At which biaxial strain in the (001) plane does the strain normal to the plane of NbW2Mo2 (Fmm2) reach 0.783 %, within 0.200 %? Calculations with MACE-MPA-0 in MACE 0.3.16 answer this. The available runs use -1.5, -0.75, +0.75 and +1.5 %, and nothing lies in between.

At +0.75 %, the first calculation yields -0.768 %.

So far the value is too low. We know that a crystal that is stretched in a plane usually gets thinner across it. This points to -0.75 % as the next setting, and it yields 0.782 %.

With this value inside the tolerance, no further run is needed.